## ScIn3O6 (R3) with the share of In replaced by Al varied to match a required formation energy

Task: find the share of In replaced by Al that gave ScIn3O6 (R3) a formation energy of -2.16 eV/atom, to within 0.05 eV/atom. The calculations were done with PBEsol in SIESTA. Calculations were limited to the settings 0, 33.3, 66.7 and 100 %.

At 33.3 %, the first calculation gave -2.49 eV/atom. Too low, but one run alone did not reveal which way to move. A run at 100 % followed and gave -3.25 eV/atom. Drawing a straight line through the last two results, we estimated the target at about 4 %. We ran at 0 %, the nearest available setting, and obtained -2.16 eV/atom. The value was within the tolerance of the target, which ended the search.